# Which of the crystals that contain nickel reaches a target transverse speed of sound

Which of 11 crystals that contain nickel has a transverse speed of sound of 3.145 km/s, within 0.050 km/s? The transverse speed of sound is calculated for one candidate at a time, with PET-OMat-S in UPET. The table below lists the mean atomic mass of each candidate, which is already known.

```
candidate	structure	mean atomic mass (u)
Co2NiPt	P4/mmm	92.91
MnFeNi5Pd	Pmm2	63.83
Ti2NiRu	P4/mmm	63.87
Mn4In5Ni	P4/mmm	85.25
Co2NiPtSi4	Pmm2	60.50
MnCoNi2B4	Pm	34.31
Mg4CoNiIr10B4	P4/m	109.01
FeCoNi2	R-3m	58.04
Fe2Ni2Mo	C2/m	65.01
Ni3PdIr2Si3	Amm2	83.47
Al4NiRhRu2	Pmm2	58.96
```

Earlier results for crystals that contain nickel show that those with a higher mean atomic mass mostly have a lower transverse speed of sound. This guides the choice of candidates.

For Co2NiPtSi4, the first candidate, the calculated transverse speed of sound is 2.725 km/s. The value falls short of the target, so the next choice is MnCoNi2B4, whose mean atomic mass is lower at 34.31 u. Its result is 4.201 km/s. A linear estimate from the last two results places the target near a mean atomic mass of 53.05 u. The closest remaining candidate is FeCoNi2 (58.04 u), which yields 3.136 km/s. The result is close enough to 3.145 km/s, so this crystal is the one the search was looking for.